This search goes through 13 crystals that contain selenium for a formation energy of -0.60 eV/atom, within 0.08 eV/atom. SevenNet-0 calculations in SevenNet 0.13.0 treat one candidate at a time.

Known mean atomic mass of the candidates:

| candidate | structure | mean atomic mass (u) |
|---|---|---|
| MgCdSe2 | R-3m | 73.66 |
| MgZn2CdSe4 | Cm | 72.92 |
| Ga4Ge2SeS | I-4 | 66.90 |
| Pb4TeSeS2 | Pmmm | 137.44 |
| Mg6TeSe5 | P3m1 | 55.69 |
| TiSe | Pnma | 63.42 |
| Zn5Se2S3 | R3m | 58.10 |
| Ge3Se4O2 | P1 | 62.86 |
| Mg3Se2S | P3m1 | 43.82 |
| Ca3SeO2 | P-3m1 | 38.53 |
| Zr3HfSe8 | R-3m | 90.33 |
| Sc3BiSe2O4 | Amm2 | 56.58 |
| AlCuSe2 | R3m | 62.12 |

Earlier results for crystals that contain selenium suggest that a higher mean atomic mass usually comes with a higher formation energy. The search uses this. For Mg3Se2S, the first candidate, the formation energy comes out as -1.30 eV/atom. Since the value is too low, Ga4Ge2SeS is tried next for its higher mean atomic mass of 66.90 u. It gives -0.30 eV/atom. The last two results, joined by a straight line, reach the target at a mean atomic mass of about 59.98 u. Of those left, Zn5Se2S3 (58.10 u) is closest. It gives -0.76 eV/atom. A linear estimate from the last two results gives a mean atomic mass of about 61.16 u. The closest remaining candidate is AlCuSe2, with 62.12 u. It gives -0.58 eV/atom. A match. Search finished after four runs.